Target: a band gap of 1.760 eV (tolerance 0.020 eV) for GaS (P6_3/mmc), adjusted through the strain along [11-20] under uniaxial stress. Method: MS-B86bl, VASP. All crystal structures were relaxed beforehand with r2SCAN+D3(BJ). The computed settings are restricted to 0, +1, +2 and +3 %.

At 0 %, the first calculation yields 1.924 eV. A value that is too high at the very end of the range leaves only the settings on one side to be tried, and the search accordingly moved to +1 %, where the result was 1.825 eV. A straight line through the last two runs reaches the target at about +1.7 %. The nearest available setting is +2 %, which gives 1.725 eV. The target of 1.760 eV lies between the results for the neighbouring settings +1 % and +2 %, but neither is within the tolerance. The closest is +2 %, with 1.725 eV. Linear interpolation between the two results reaches the target at about +1.7 %.

The runs are collected below in the order in which they were made.

```
strain (%)	band gap (eV)
0	1.924
1	1.825
2	1.725
```